Target: a formation energy of -0.4153 eV/atom within 0.1000 eV/atom. Candidates: 12 crystals of four elements. Calculations: MACE-MPA-0, MACE 0.3.16, one at a time. Volume per atom of the candidates, from earlier calculations:

\begin{tabular}{lrr}
\hline
candidate & structure & volume per atom (Å³) \\
\hline
Zr6SiGeO16 & C2 & 11.3 \\
Sc4InBN6 & P3m1 & 13.5 \\
ZrHf3C3N & Pmmm & 12.4 \\
NiIr2SiGe2 & P3m1 & 14.8 \\
SrSc2ZrO6 & R32 & 13.0 \\
La4MgP4O & P-43m & 24.8 \\
LaLu3Y2O9 & Cm & 13.9 \\
ZrNbGe2O8 & I-4m2 & 11.9 \\
ReMo3Sb2S4 & Pm & 19.0 \\
CoNiW8Si2 & P422 & 14.2 \\
Ti3Co3Si2Pb & P-62m & 14.8 \\
HfSnPb2O6 & Fm-3m & 14.2 \\
\hline
\end{tabular}

In earlier results for crystals of four elements, the formation energy is mostly higher where the volume per atom is larger. This is used to select among the candidates.

The first candidate is SrSc2ZrO6. Its formation energy: -3.3447 eV/atom.

Too low. Next candidate, larger in volume per atom: ReMo3Sb2S4 (19.0 Å³), with -0.4508 eV/atom.

This meets the target of -0.4153 eV/atom, so the search ends with this crystal.